At what biaxial strain in the (001) plane is the volume per atom of GaP (zinc blende) equal to 20.416 Å³, within 0.050 Å³? We settle this with PBEsol calculations in ABINIT 10.8.3. Calculations can be done at -2.4, -1.2, 0, +1.2 and +2.4 % and at no other settings.

The first run, at 0 %, gives 20.157 Å³. So far the result is too low. We know that stretching a crystal usually gives it more volume. That points us to +2.4 %, and this run gives 20.675 Å³. Going by a straight line through the two latest runs, the target sits at about +1.2 %. We run at +1.2 % and obtain 20.421 Å³. This lands close enough to 20.416 Å³, and we stop.